The pressure is sought at which Zr2Nb3N5 (R-3m) has a mean nearest-neighbour distance of 2.2265 Å within 0.0005 Å. Each run is an r2SCAN calculation in the unnamed plane-wave code. Calculations are available only at 0, 1.5, 3 and 4.5 GPa.

At 0 GPa, the first result is 2.2302 Å.

Because pressure usually brings the atoms closer together, a value that is too high calls for a move to 3 GPa. That setting gives 2.2229 Å.

By a straight line through the last two results, the target lies at about 1.5 GPa. Run at the nearest setting, 1.5 GPa: 2.2265 Å.

The target 2.2265 Å is met within the tolerance, which ends the search after three runs.